Screening films with (100) faces that contain oxygen by electron affinity

I searched 8 films with (100) faces that contain oxygen for an electron affinity of 1.52 eV, allowing 0.10 eV. The calculations were made with HSE06 in VASP, one candidate after another. The structures were not relaxed in these calculations but had been relaxed with LDA before. The table below lists the band gap of each candidate, as known from earlier calculations.

| candidate | crystal structure | film | band gap (eV) |
|---|---|---|---|
| Hf3Sn2O10(100) | – | 9 Å, Sn at the surface | 1.90 |
| HfO2(100) | – | 9 Å, Hf at the surface | 4.61 |
| Hf3Ti2O10(100) | – | 9 Å, Ti at the surface | 3.12 |
| Zr2Hf3O10(100) | – | 9 Å, Zr at the surface | 4.47 |
| NbAlO4(100) | Cmmm | 9.5 Å | 0.66 |
| TiO2(100) | C2/m | 17.3 Å | 4.40 |
| BaBiClO2(100) | Cmcm | 8.7 Å | 2.49 |
| CeO2(100) | I4_1/amd | 8.5 Å | 3.50 |

To choose the next candidate, I relied on earlier results for films with (100) faces that contain oxygen: those with a larger band gap mostly show a smaller electron affinity.

For NbAlO4(100), the first candidate, the result was 6.62 eV. To bring the value down, the next crystal needed a larger band gap. I took HfO2(100), with 4.61 eV, and the result was 1.42 eV. This is the crystal I was looking for, so the search ends here.